I look among 14 crystals that contain oxygen for one with a band gap of 1.981 eV, to within 0.100 eV. Each candidate is calculated in turn with PBEsol in GPAW 26.7.0. Before these calculations I had relaxed all crystal structures with PBE+D3(BJ). The candidates with their known mean atomic mass:

```
candidate  structure  mean atomic mass (u)
VOF3            Pnc2                    25
AlGaO3           R3m                    29
CuSn3O4         P4mm                    60
ScGaO3          P3m1                    33
ZnSn3O4         P4mm                    61
ZnSnO3          C2/m                    46
ZrP2H2O6       P-3m1                    23
CdMoTeO6     P-42_1m                    48
NbWO4          P-6m2                    57
ZnCd2SnO4       Amm2                    59
TiZnO3          C2/m                    32
HfTiGe2O8       Pmm2                    42
NiO2            R-3m                    30
TiHgBi2O6       P4mm                    76
```

I go by a trend from earlier results for crystals that contain oxygen: the ones with a higher mean atomic mass mostly have a smaller band gap.

First candidate: ScGaO3. Its band gap comes out as 1.641 eV. Since the value is too low, I pick AlGaO3, whose mean atomic mass is lower at 29 u. Result: 1.905 eV. That is the one. I stop here.